Question: at which pressure does the lattice parameter a of Si5Ge4C3 (P3m1) reach 3.568 Å, within 0.004 Å? I answer it with r2SCAN+D3(BJ) calculations in GPAW 26.7.0. I can only run the calculations at 0, 2, 4 and 6 GPa.

The first setting I try is 4 GPa. Result: 3.591 Å. The last result is too high, and pressure usually shortens the lattice parameters. I therefore chose 6 GPa as the next setting. Result: 3.567 Å. That is inside the tolerance, and I need no further runs. By interpolation between runs, I put the exact crossing of 3.568 Å at about 5.92 GPa.